At what biaxial strain in the (0001) plane does the volume per atom of Zn2TeSe (P3m1) reach 25.153 Å³, within 0.070 Å³? We answer this with PBEsol calculations in GPAW. Runs are limited to 0, +1, +2 and +3 %, and no intermediate settings are available.

A first calculation is made at +1 % and gives 25.367 Å³. So far the value is too high. It is known that stretching a crystal usually gives it more volume. The search therefore moves to 0 %, which gives 25.011 Å³. Between the neighbouring settings 0 % and +1 % the result passes the target of 25.153 Å³, but neither of them falls within the tolerance. Of the two, 0 % comes closest, with 25.011 Å³. Interpolating linearly, the target would be reached at about +0.4 %.